### Effect of strain along the line at right angles to a shortest lattice vector under uniaxial stress on the density of states near the Fermi level of TaMoSe4 (single layer)

The search determines the strain along the line at right angles to a shortest lattice vector under uniaxial stress at which the density of states near the Fermi level of TaMoSe4 (single layer) reaches 0.561 states/eV per atom to within 0.004 states/eV per atom, using rev-vdW-DF2 calculations in VASP. Structural relaxation preceded the calculations and was done with PBE. Values exist only at -3, -1.5, 0, +1.5 and +3 %, with no intermediate settings.

The first run, at 0 %, gives 0.588 states/eV per atom. This is too high, and the direction is not yet known, so a second run is made at +1.5 %, giving 0.570 states/eV per atom. Continuing in the same direction to +3 % gives 0.559 states/eV per atom. The result matches the target of 0.561 states/eV per atom within the tolerance, so the search ends after three runs.